### Finding the strain along [111] under uniaxial stress that gives BeSe (zinc blende) the wanted mean nearest-neighbour distance

At which strain along [111] under uniaxial stress does the mean nearest-neighbour distance of BeSe (zinc blende) reach 2.2264 Å, within 0.0006 Å? To answer this, we ran PBEsol calculations in VASP. Runs exist for -1.5, -0.75, 0, +0.75 and +1.5 % and for no other settings.

The first run, at -0.75 %, gives 2.2131 Å. So far the result is too low. We know that stretching a crystal usually moves its atoms apart, so the search moves to +0.75 %. That run gives 2.2247 Å.

Still short of the target, though moving the right way. Going on to +1.5 % gives 2.2261 Å. That counts as a match for the target, and the search ends here after three runs.

Here are all the runs described above, in the order they were made.

\begin{tabular}{lr}
\hline
strain (\%) & mean nearest-neighbour distance (Å) \\
\hline
-0.75 & 2.2131 \\
0.75 & 2.2247 \\
1.5 & 2.2261 \\
\hline
\end{tabular}